### Target band gap: a search over crystals of space group R32

Target: a band gap of 3.7 eV, within 0.1 eV. Candidates: 9 crystals of space group R32. Each is calculated with PBEsol in VASP, one at a time. Earlier calculations give the mean nearest-neighbour distance for each candidate. These values are listed below.

```
candidate,mean nearest-neighbour distance (Å)
Ta3P2C,2.41
ScInB2O6,1.53
AlIn3O6,2.01
SrSc2HfO6,2.04
Ni6Bi5Sb,2.61
Co2NiRh3,2.56
Na2TaNO6,1.68
KLiBi2O6,2.15
GaInO3,2.03
```

Earlier data on crystals of space group R32 show a trend. A larger mean nearest-neighbour distance mostly comes with a smaller band gap. SrSc2HfO6 is calculated first. The band gap is 2.8 eV. The result falls short of the target. We move to Na2TaNO6, with a smaller mean nearest-neighbour distance of 1.68 Å, and get 1.2 eV. This goes against the rule of thumb: Na2TaNO6 moved the value away from the target. So the mean nearest-neighbour distance alone does not decide it. We continue. To bring the value up, a crystal with a smaller mean nearest-neighbour distance is chosen. This is ScInB2O6 (1.53 Å), which gives 3.7 eV. This crystal matches the target. No further candidates are needed.